For Zr2NbWC4 (C2/m), the strain along [100] under uniaxial stress is sought at which the transverse strain equals 0.69 % to within 0.06 %. The transverse strain is calculated with PBEsol using VASP 6.6.1. Only the settings -2.4, -1.2, +1.2 and +2.4 % were available for the calculations.

At +2.4 %, the result was -0.58 %. It is known that a crystal that is stretched in one direction usually shrinks across it. As the present value is too low, the search moved to +1.2 %, which gave -0.30 %. A linear estimate from the last two results places the target near -3.0 %. The run at -2.4 %, the closest setting available, gave 0.65 %. The result agrees with the target of 0.69 % within the tolerance, so no further runs are needed. The search took three runs.